Volume per atom of ScN (rock salt) as a function of biaxial strain in the (001) plane

The question is: what biaxial strain in the (001) plane brings the volume per atom of ScN (rock salt) to 11.657 Å³, to within 0.030 Å³? The calculations use PET-OMat-S+D3(BJ) in UPET. Runs can be done at 0, +1.2, +2.4 and +3.6 %, and at no other setting.

The first run, at 0 %, gives 11.222 Å³.

The next run uses +1.2 % and gives 11.427 Å³. This choice follows from two facts: the value so far is too low, and stretching a crystal usually gives it more volume.

A linear estimate from the last two runs puts the target near +2.5 %. We use the closest available setting, +2.4 %. It gives 11.636 Å³.

The value is close enough to the target of 11.657 Å³, so no further run is needed.